### Searching films with (110) faces for one with a wanted ionisation energy

You wanted to know which of the 13 films with (110) faces has an ionisation energy of 5.67 eV, within 0.10 eV. Since the ionisation energy has to be calculated for one candidate at a time, I ran them one after another with r2SCAN in the unnamed code. The following table gives the band gap of all the candidates, as found in earlier calculations.

```
candidate      crystal structure              film  band gap (eV)
Ge(110)                  diamond  18.3 Å, H-capped           0.70
LaNiBi(110)         half-Heusler            11.7 Å           0.21
NaH(110)               rock salt            10.2 Å           3.47
SnO2(110)                   Pbcn             7.3 Å           2.01
AlAgSe2(110)               I-42d             6.4 Å           1.95
Li2S(110)           antifluorite             4.0 Å           3.94
ZnCdO2(110)               P4/mmm             9.0 Å           0.30
ZnBeTe2(110)               I-42d            10.3 Å           2.18
HgCdSe2(110)              Pmn2_1            11.4 Å           1.01
SiGe(110)            zinc blende   7.9 Å, H-capped           1.48
TlBi(110)            zinc blende             4.8 Å           0.49
Ba3ZnN2O(110)             P4/mmm            11.5 Å           0.69
BeSe(110)            zinc blende            14.6 Å           2.88
```

For films with (110) faces, earlier results show the band gap and ionisation energy mostly rise together: where the band gap is larger, the ionisation energy is mostly higher as well. That guided the choice.

The search began with ZnCdO2(110), at 4.68 eV. That is too low, so next I took a crystal with a larger band gap: HgCdSe2(110), whose band gap is 1.01 eV. It gave 5.71 eV. This is therefore the crystal the search was meant to find, reached after two runs.